Among 11 films that contain selenium, one with an electron affinity of 3.81 eV is sought. The tolerance is 0.04 eV. Candidates are calculated one after the other with PBEsol in CP2K 2026.2. Before these calculations, the structures had been relaxed with PBE. Each candidate already has a calculated band gap. The values are as follows.

```json
[
  {"candidate": "Na3PSe4(100)", "crystal structure": "P-42_1c", "film": "11.1 Å", "band gap (eV)": 1.41},
  {"candidate": "Cs2Se3(100)", "crystal structure": "Cmc2_1", "film": "8.1 Å", "band gap (eV)": 1.05},
  {"candidate": "MgZnSe2(11-20)", "crystal structure": "P3m1", "film": "6.2 Å", "band gap (eV)": 2.37},
  {"candidate": "LaCuSeO(100)", "crystal structure": "P4/nmm", "film": "8.1 Å", "band gap (eV)": 1.42},
  {"candidate": "MgPbSeS(11-20)", "crystal structure": "R3m", "film": "6.1 Å", "band gap (eV)": 0.69},
  {"candidate": "Cd5Te4Se(010)", "crystal structure": "R3m", "film": "6.9 Å", "band gap (eV)": 1.42},
  {"candidate": "TeSe(100)", "crystal structure": "C2", "film": "16.5 Å", "band gap (eV)": 0.54},
  {"candidate": "NaBiSeS(100)", "crystal structure": "Pmn2_1", "film": "8.4 Å", "band gap (eV)": 0.56},
  {"candidate": "Sc2GeTe3Se(010)", "crystal structure": "Imm2", "film": "8.8 Å", "band gap (eV)": 0.46},
  {"candidate": "Cd6Te5Se(10-10)", "crystal structure": "P31m", "film": "20.8 Å", "band gap (eV)": 0.88},
  {"candidate": "SnSe(001)", "crystal structure": "rock salt", "film": "9.1 Å", "band gap (eV)": 0.31}
]
```

Among films that contain selenium, a larger band gap mostly goes with a smaller electron affinity. Earlier results show this. The choice of candidate follows from it.

SnSe(001) is calculated first. Its electron affinity is 3.98 eV. This lies above the target. The search moves to a larger band gap. The candidate is Sc2GeTe3Se(010) (0.46 eV), and it gives 4.02 eV. The value for Sc2GeTe3Se(010) lies further off than before. Other things besides the band gap matter. The search proceeds. Since the result was too high, the next candidate needed a larger band gap. I chose MgPbSeS(11-20), with 0.69 eV, and got 3.83 eV. It matches the target of 3.81 eV. The search stops after three runs.